# A survey of crystals of space group P2_1/c for a chosen band gap

We search among 12 crystals of space group P2_1/c for one whose band gap equals 6.57 eV to within 0.20 eV. Each candidate is calculated in turn, using PBE0@PBE in GPAW 26.7.0. The structures used here were not relaxed with the same method but had been relaxed beforehand with PBEsol.

The mean atomic mass is already known for every candidate, and the table below lists it.

<table>
<tr><th>candidate</th><th>mean atomic mass (u)</th></tr>
<tr><td>Sr2CaWO6</td><td>49.52</td></tr>
<tr><td>GeTe2O6</td><td>47.09</td></tr>
<tr><td>SrGa2As2</td><td>75.38</td></tr>
<tr><td>NbNO</td><td>40.97</td></tr>
<tr><td>CsHSeO4</td><td>39.55</td></tr>
<tr><td>SnSiO4</td><td>35.13</td></tr>
<tr><td>La2CdSnO6</td><td>60.49</td></tr>
<tr><td>ZrSe2</td><td>83.06</td></tr>
<tr><td>WTeO6</td><td>50.93</td></tr>
<tr><td>ZrS2</td><td>51.78</td></tr>
<tr><td>Zn3P2O8</td><td>29.70</td></tr>
<tr><td>ZrO2</td><td>41.07</td></tr>
</table>

Among crystals of space group P2_1/c, a higher mean atomic mass has mostly gone together with a smaller band gap in earlier results, and the search uses this to decide which candidate to try.

The search begins with GeTe2O6, which yields 5.84 eV. Because the last value is too low, the next candidate should have a lower mean atomic mass. ZrO2, at 41.07 u, is chosen and yields 6.31 eV. If the last two results are joined by a straight line, the target falls at a mean atomic mass of about 37.74 u. The nearest candidate still available is CsHSeO4, at 39.55 u, with a result of 6.69 eV. This crystal is therefore the one the search was looking for.